This search looks for the strain along [11-20] under uniaxial stress that gives In3Ni2 (P-3m1) a volume per atom of 17.53 Å³, within 0.01 Å³. All runs use r2SCAN in the unnamed plane-wave code. The choice is limited to -1.6, -0.8, 0, +0.8 and +1.6 %. Runs at other settings are not possible.

At 0 %, the first calculation gives 17.59 Å³. The result is too high. From physics, stretching a crystal usually gives it more volume. That points to −1.6 % as the next setting. −1.6 % gives 17.49 Å³. The last two points on a straight line give about −0.96 % for the target. The run goes to −0.8 %, the nearest option, and gives 17.54 Å³. This lies within the tolerance. The search ends.

The table below gives every run described above, in order.

```
strain (%)  volume per atom (Å³)
0                          17.59
−1.6                       17.49
−0.8                       17.54
```